Adjusting share of Fe replaced by Co to reach a target net spin moment per atom in FeNiB (Fmmm)

For FeNiB (Fmmm), the share of Fe replaced by Co is sought at which the net spin moment per atom equals 0.36 μB to within 0.02 μB. The net spin moment per atom is calculated with PBEsol using VASP. The accessible settings are limited to 0, 25, 50, 75 and 100 %, and the answer is therefore confined to these values.

At 0 %, the result was 0.54 μB. Because the first run was made at the extreme setting and its result was too high, the search can proceed in one direction only. The run at 25 % followed and gave 0.48 μB.

The last two results, joined by a straight line, indicate roughly 75 %. At 75 %, the closest setting, the result was 0.35 μB. The result agrees with the target of 0.36 μB within the tolerance, so no further runs are needed. The search took three runs.